## Control of mean nearest-neighbour distance in GaAlP2 (P-4m2) by share of Al replaced by Sc

Using VASP 6.6.1 at the PBEsol level, we search for the share of Al replaced by Sc at which GaAlP2 (P-4m2) attains a mean nearest-neighbour distance of 2.388 Å, to within 0.004 Å. No settings other than 0, 25, 50, 75 and 100 % were included in the calculations.

At 75 %, the first run returns 2.402 Å.
The value so far is above the target. To establish the direction of change, a second run is made at 50 %, returning 2.390 Å.
This value meets the target within the tolerance, and no further calculations are required.